Here we search for the strain along [001] under uniaxial stress that gives GaP (zinc blende) a band gap of 1.272 eV, with a tolerance of 0.009 eV, by running PBEsol calculations in VASP 6.6.1. Runs are available at 0, +1.2, +2.4 and +3.6 % and at no other settings.

A first calculation at 0 % yields 1.456 eV. The value from the first run, made at the end of the range, is too high. The remaining settings all lie on one side, so +2.4 % comes next. It yields 1.329 eV. From a linear estimate through the last two runs we get about +3.5 %, so we run at the nearest available setting, +3.6 %. It gives 1.267 eV. This is within the tolerance of the target, so the search ends here after three runs.